**Crystals that contain arsenic with a target maximum zone-centre phonon frequency without LO shift: a computational search**

To identify which of 10 crystals that contain arsenic has a maximum zone-centre phonon frequency without LO shift of 375.92 cm⁻¹ within 20.00 cm⁻¹, we compute the maximum zone-centre phonon frequency without LO shift of individual candidates sequentially with r2SCAN in VASP 6.6.1.

Previously calculated values of the mean nearest-neighbour distance are available for all candidates and are reported in the table that follows.

```
candidate   structure  mean nearest-neighbour distance (Å)
Al3AsN2         I-4m2                                2.019
Al3InAs4        I-42m                                2.478
CaAlAsO        P6_3mc                                2.078
BaCu2As2       I4/mmm                                2.645
SrSn2As2         R-3m                                2.872
AlIn4As5        I-4m2                                2.592
Ga2InSb2As      I-4m2                                2.617
Al4SbAs2P        Pmm2                                2.445
TaNbAs2          Imm2                                2.617
Al2SbAs        Pmn2_1                                2.510
```

Within crystals that contain arsenic, a larger mean nearest-neighbour distance has mostly been found together with a lower maximum zone-centre phonon frequency without LO shift in previous results, and this observation informs which candidate is examined next. The initial candidate, BaCu2As2, returns a maximum zone-centre phonon frequency without LO shift of 195.94 cm⁻¹. With the result too low, Al4SbAs2P is selected for its smaller mean nearest-neighbour distance (2.445 Å). Its calculated value is 419.29 cm⁻¹. From a straight line through the last two results, a mean nearest-neighbour distance of about 2.484 Å is expected to meet the target. The remaining candidate nearest to this is Al3InAs4, at 2.478 Å, giving 374.34 cm⁻¹. Accordingly, this is the crystal in question, and the search ends here.